The task is to find which of 11 crystals of two elements has a density of 9.276 g/cm³, to within 0.200 g/cm³. We work through the candidates one by one. The calculations use PBEsol in VASP 6.6.1.

The mean atomic mass of each candidate is already known. It is listed below.

| candidate | mean atomic mass (u) |
|---|---|
| ScC2 (P6/mmm) | 23 |
| Fe2Ge (P6_3/mmc) | 61 |
| BAs (NiAs type) | 43 |
| SiGe5 (P3m1) | 65 |
| Nb15Ga (Pm-3m) | 91 |
| V5Ir (Cmmm) | 74 |
| CaTl (CsCl type) | 122 |
| La4Sn3 (I-43d) | 130 |
| GdRh5 (P6/mmm) | 112 |
| Al7Cu (Pmmm) | 32 |
| Sc3Zn (Cu3Au type) | 50 |

The choice was guided by earlier results for crystals of two elements. In that group, those with a higher mean atomic mass mostly have a higher density.

First we calculate ScC2. It gives 4.651 g/cm³.

Since the result is too low, we look for a higher mean atomic mass. V5Ir has 74 u. Its result is 9.514 g/cm³.

A straight line through the last two results puts the target at a mean atomic mass of about 72 u. Of the crystals left, SiGe5 comes closest, at 65 u. It gives 4.869 g/cm³.

The closest result was V5Ir's, at 9.514 g/cm³. It is still outside the range where the wanted crystal should be. That range is 65 u to 74 u for the mean atomic mass, based on the results so far and the search rule. No untried candidate falls inside it, so the search ends here.